## Which of the indium-doped crystals has the wanted substitution energy

The question was which of 12 indium-doped crystals had a substitution energy of 3.63 eV, within 0.20 eV. I calculated the substitution energy for one candidate at a time with PET-MAD-S 1.6 in UPET.

The table below lists the change in volume per atom of each candidate, taken from earlier calculations.

```
candidate   crystal structure                                                                 defect  change in volume (%)
Mg3BiSb                  P3m1   In-doped, −0.8% biaxial strain in the (0001) plane, cell of 30 atoms                 0.868
ZnAl2O4                spinel                                             In-doped, cell of 28 atoms                 4.104
SiGe                     Imm2                                             In-doped, cell of 30 atoms                 2.020
SiGe5                      Cm  In-doped, +1.5% biaxial strain in the (11-20) plane, cell of 24 atoms                 1.234
CuPdSi2Ge2                R3m                                             In-doped, cell of 24 atoms                 2.108
Au                        bcc                                             In-doped, cell of 32 atoms                 0.367
AlN                  wurtzite                                             In-doped, cell of 36 atoms                 2.541
Si2GeC                   Pmm2                                             In-doped, cell of 32 atoms                 2.304
ZnCdHgTe3                P3m1   In-doped, −2.4% biaxial strain in the (0001) plane, cell of 24 atoms                 0.428
SiGe3Sn2                 P3m1                                             In-doped, cell of 36 atoms                -0.353
Ba3SrSi8                 C2/m                                             In-doped, cell of 36 atoms                 1.731
Ta6SnPb                  Pm-3                                             In-doped, cell of 32 atoms                -0.376
```

For indium-doped crystals, a larger change in volume per atom had mostly gone with a higher substitution energy in earlier results. I chose candidates with that in mind.

My first pick was In-doped SiGe, with a result of 0.61 eV. Since the value was too low, I went for In-doped AlN, with a larger change in volume per atom of 2.541 %. It came out at 3.56 eV. That was within the tolerance of the target, so this crystal was the one I was looking for.